Finding the pressure that gives Al2CoNi (P4/mmm) its target Fermi velocity

We want the pressure at which the Fermi velocity of Al2CoNi (P4/mmm) comes to 3.95 ×10⁵ m/s, give or take 0.01 ×10⁵ m/s. Calculations with PBEsol in VASP should tell us. The choice is restricted to the settings we can actually run, which are 0, 1.5, 3, 4.5 and 6 GPa.

First up is 0 GPa, giving 3.82 ×10⁵ m/s.

The starting run used an end-of-range setting, and the result undershot. Only one side is left to try, so 3 GPa comes next, with a result of 3.88 ×10⁵ m/s.

From the last two runs, a linear estimate lands at about 6.5 GPa. The closest setting we can use is 6 GPa. Result: 3.94 ×10⁵ m/s.

The search ends here, since this is within the tolerance. Total: three runs.